**Picking out one of the point defects in crystals that contain selenium by its change in volume per atom**

Among 13 point defects in crystals that contain selenium, I looked for one with a change in volume per atom of -5.262 % (within 0.300 %), calculating the candidates one after another with r2SCAN+D3(BJ) in GPAW 26.7.0. From earlier calculations, the distance to the site's neighbours of each candidate is already known:

<table>
<tr><th>candidate</th><th>crystal structure</th><th>defect</th><th>mean distance to neighbours (Å)</th></tr>
<tr><td>WMoTe2Se2</td><td>P3m1</td><td>V-doped, cell of 24 atoms</td><td>2.58</td></tr>
<tr><td>Ga4In2Se3S3</td><td>Cm</td><td>25% Si</td><td>2.36</td></tr>
<tr><td>WSeS</td><td>P3m1</td><td>25% As</td><td>2.54</td></tr>
<tr><td>Sn2Se3S</td><td>P2/m</td><td>25% Sb</td><td>2.70</td></tr>
<tr><td>Se</td><td>P3_221</td><td>5.56% P</td><td>2.28</td></tr>
<tr><td>In8Se7S</td><td>Pm</td><td>12.5% Cd</td><td>2.64</td></tr>
<tr><td>Ga3InTe2Se2</td><td>P3m1</td><td>As-doped, cell of 32 atoms</td><td>2.46</td></tr>
<tr><td>Ga4TeSe2S</td><td>P3m1</td><td>Sb-doped, cell of 32 atoms</td><td>2.60</td></tr>
<tr><td>TaWSe2S2</td><td>P-6m2</td><td>P-doped, cell of 24 atoms</td><td>2.39</td></tr>
<tr><td>In2TeSe</td><td>R3m</td><td>Bi-doped, cell of 28 atoms</td><td>2.87</td></tr>
<tr><td>TiSn2Se3S3</td><td>P3m1</td><td>25% Bi</td><td>2.75</td></tr>
<tr><td>MoTeSe</td><td>Pmn2_1</td><td>25% As</td><td>2.52</td></tr>
<tr><td>NbW2MoSe8</td><td>Pmm2</td><td>Cl-doped, cell of 24 atoms</td><td>2.49</td></tr>
</table>

Earlier results for point defects in crystals that contain selenium show that those with a larger distance to the site's neighbours mostly have a larger change in volume per atom, which helps guide the choice of the next candidate. WSeS with 25% As was calculated first and gives a change in volume per atom of -0.835 %. As the result lies above the target, the search continues with Se with 5.56% P, where the distance to the site's neighbours is smaller at 2.28 Å, and obtains -5.156 %. Since this meets the target value -5.262 %, the search is finished.